### Selection from crystals that contain gallium by minimum direct gap

To find which of 12 crystals that contain gallium reaches a minimum direct gap of 1.5 eV within 0.1 eV, the minimum direct gap is calculated for one candidate after another with PBE+rVV10L in VASP 6.6.1. The crystal structures had been relaxed beforehand with PBE+D3(BJ).

The mean atomic mass of each candidate is already known and is listed below.

| candidate | mean atomic mass (u) |
|---|---|
| GaTe (C2/m) | 99 |
| Ga4TeSe3 (P3m1) | 80 |
| GaSe (P6_3/mmc) | 74 |
| GaInSe2 (Cm) | 86 |
| Ga2TeSe (R3m) | 87 |
| GaTlS2 (P-6m2) | 85 |
| GaS (P6_3/mmc) | 51 |
| GaIn3Se3S (P3m1) | 85 |
| GaTe (P-6m2) | 99 |
| GaInS2 (P-6m2) | 62 |
| Ga4Se3S (P3m1) | 68 |
| Ga2SeS (R3m) | 63 |

Trend from earlier results, limited to crystals that contain gallium: higher mean atomic mass, mostly smaller minimum direct gap. Candidates are picked accordingly.

The search starts with GaTe (P-6m2), which gives 0.4 eV. The result falls short of the target. Next is a crystal with a lower mean atomic mass, GaInS2 (62 u), which gives 1.0 eV. To bring the value up, GaS is taken next, with a lower mean atomic mass of 51 u. It gives 1.5 eV. It matches the target of 1.5 eV. Search complete after three runs.